The aim is to identify the strain along [110] under uniaxial stress for which BaSr2Ti3O9 (P4/mmm) exhibits a mean nearest-neighbour distance of 2.1136 Å within 0.0005 Å. The calculations employ PBEsol as implemented in VASP. The set of settings at which runs were possible comprises -1.5, 0, +1.5 and +3 % and no others.

A first calculation is made at +3 %, giving 2.1180 Å. The value obtained so far is too high. Since stretching a crystal usually moves its atoms apart, the next run used +1.5 %, which gave 2.1157 Å. A linear estimate based on the last two runs places the target near +0.1 %. The closest available setting is 0 %, which yields 2.1139 Å. This meets the target: at 0 %, the value is 2.1139 Å, after three runs in total.

The runs described above are listed below in the order in which they were carried out.

| strain (%) | mean nearest-neighbour distance (Å) |
|---|---|
| 3 | 2.1180 |
| 1.5 | 2.1157 |
| 0 | 2.1139 |